# Finding the biaxial strain in the (0001) plane that gives NiAgAsCl (R3m) a target Fermi velocity

We want to find the biaxial strain in the (0001) plane at which NiAgAsCl (R3m) has a Fermi velocity of 2.761 ×10⁵ m/s, to within 0.010 ×10⁵ m/s, using PBEsol in VASP 6.6.1. The calculations can only be carried out at -1.5, -0.75, 0, +0.75 and +1.5 %, so the answer has to come from among these settings.

At 0 %, the first calculation yields 2.812 ×10⁵ m/s. Because the result is too high and the trend is not yet known, a second calculation follows at +0.75 %, with 2.761 ×10⁵ m/s. The result is within the tolerance, which completes the search after two runs.